The aim was to find the pressure at which the lattice parameter a of Ba2MgIrO6 (Fm-3m) reached 7.98 Å, within 0.02 Å. This was determined by calculations with PBE in VASP. The calculations were restricted to 0, 5, 10 and 20 GPa, and no other settings were available.

A first calculation was carried out at 0 GPa and gave 8.18 Å. The current value was too high, and because pressure usually shortens the lattice parameters, the search turned to the side this implied. At 5 GPa the result was 8.07 Å.

From a linear estimate based on the last two runs, the target was expected at about 9.1 GPa. The next run, at 10 GPa, gave 7.98 Å. The value was within the tolerance, so the search concluded after three runs.